Which pressure gives the wanted lattice parameter a for CuRh2O4 (spinel)

Target: a lattice parameter a of 8.4995 Å for CuRh2O4 (spinel), within 0.0080 Å. The setting to vary is the pressure. All runs use MACE-MPA-0 in MACE. The search is limited to 0, 3, 6 and 9 GPa. Runs cannot be made at any other setting.

A first calculation at 0 GPa gives 8.6154 Å. So far the result is too high. Since pressure usually shortens the lattice parameters, the search moves to 6 GPa. That run gives 8.5000 Å. That is close enough to 8.4995 Å. No further runs are needed.